The task is to find, among 10 crystals of 5 elements, a crystal with a minimum direct gap of 1.7 eV, within 0.1 eV. Candidates are calculated one after another with r2SCAN in GPAW 26.7.0. The table below lists the volume per atom of every candidate, taken from earlier calculations.

| candidate | structure | volume per atom (Å³) |
|---|---|---|
| Mg2Cd2Te2SeS | Pmm2 | 29.7 |
| SrCaZrTiO6 | F-43m | 12.8 |
| Li2ZnGeSe2S2 | Fmm2 | 21.4 |
| AlGaCu2Te2Se2 | C2 | 24.5 |
| KBaTiNbO6 | F-43m | 12.8 |
| CsRbPdBr5F | Imm2 | 32.1 |
| KCdHCO3 | P-6m2 | 13.3 |
| BaSrZrHfO6 | F-43m | 14.4 |
| KZnCO3F | P-6m2 | 12.3 |
| K2SnI4BrCl | I4mm | 39.1 |

The choice is guided by earlier results for crystals of 5 elements, which show that those with a larger volume per atom mostly have a smaller minimum direct gap.

The first candidate is CsRbPdBr5F, and its minimum direct gap comes out as 1.0 eV. Since the value lies below the target, AlGaCu2Te2Se2 follows, with its smaller volume per atom of 24.5 Å³. It yields 0.9 eV. Against expectation, the result for AlGaCu2Te2Se2 is further from the target than before. Other factors besides the volume per atom must play a role. We continue. Since the value lies below the target, BaSrZrHfO6 follows, with its smaller volume per atom of 14.4 Å³. It yields 4.0 eV. The last two results indicate, by a linear estimate, a volume per atom of roughly 21.9 Å³. Among those left, Li2ZnGeSe2S2 with 21.4 Å³ is nearest, and its result is 1.7 eV. With this value the target of 1.7 eV is met within the tolerance, and this crystal is taken as the one sought.